Tuning the Fermi velocity of ZrN (rock salt) by strain along [001] under uniaxial stress

We want to find the strain along [001] under uniaxial stress at which ZrN (rock salt) has a Fermi velocity of 9.95 ×10⁵ m/s, within 0.02 ×10⁵ m/s. The runs are done with PBE, using the unnamed code. It is worth stating the constraint explicitly: the only settings available for runs are 0, +1, +2 and +3 %.

Starting at 0 %, we find 10.11 ×10⁵ m/s.

With the first run at one end of the range and its value too high, there is only one direction left to search. +1 % comes next and yields 9.95 ×10⁵ m/s.

That meets the tolerance, and we can stop after two runs.